Dependence of the Debye temperature of NbC (rock salt) on pressure

Target: Debye temperature of NbC (rock salt) equal to 783.14 K (tolerance 1.00 K). Varied: pressure. Method: PBEsol, Quantum ESPRESSO. The data set contains runs at 0, 2.5, 5 and 7.5 GPa and at no other settings.

The search starts at 0 GPa, which gives 770.02 K. The search started at an end of the setting range. That run gave a value below the target, so the remaining candidates all lie on one side of it. 2.5 GPa is next and gives 776.66 K.

The last two runs, joined by a straight line, give an estimate of 4.9 GPa. At 5 GPa, the nearest setting available, the result is 783.07 K. That lies within the tolerance, so no further runs are made.